This section asks which strain along [0001] under uniaxial stress gives Li (R-3m) a volume per atom of 21.431 Å³, within 0.030 Å³, and answers it with PET-MAD-S 1.6 calculations in UPET 0.3.1. Calculations can be done at -1, 0, +1 and +2 % and at no other setting.

The search begins at +1 %, with a result of 21.241 Å³.

It is known that stretching a crystal usually gives it more volume. With the current value too low, the search continues at +2 %, which yields 21.419 Å³. This meets the target. The setting +2 % gives 21.419 Å³, reached in two runs.